The aim here is to find the biaxial strain in the (100) plane at which V2ZnO6 (C2/m) has a density of 3.55 g/cm³, to within 0.01 g/cm³, using SevenNet-0 in SevenNet 0.13.0. The calculations are limited to a fixed set of settings, namely 0, +0.8, +1.6 and +2.4 %.

We start at 0 %, which gives 3.58 g/cm³. So far the value is too high. Since stretching a crystal usually lowers its density, the next run moves to the side that this points to, with +0.8 %, and gives 3.55 g/cm³. That meets the target: at +0.8 %, the result is 3.55 g/cm³, after two runs in total.